Finding the pressure that gives TaVO5 (Pm) a chosen minimum direct gap

Calculations with optB88-vdW in VASP 6.6.1 are used to answer one question: at which pressure does TaVO5 (Pm) reach a minimum direct gap of 1.29 eV, within 0.01 eV? The crystal structures were relaxed beforehand with PBE, a different method from the one used for these values. Runs can only be made at 0, 1.5, 3, 4.5 and 6 GPa.

Our first run is at 3 GPa. It yields 1.33 eV. We are above the target so far. To learn which way to go, we calculate at 4.5 GPa as well, which gives 1.31 eV. A straight line through the last two runs reaches the target at about 6.0 GPa. The nearest available setting is 6 GPa, which gives 1.29 eV. This meets the target of 1.29 eV within the tolerance. The search took three runs.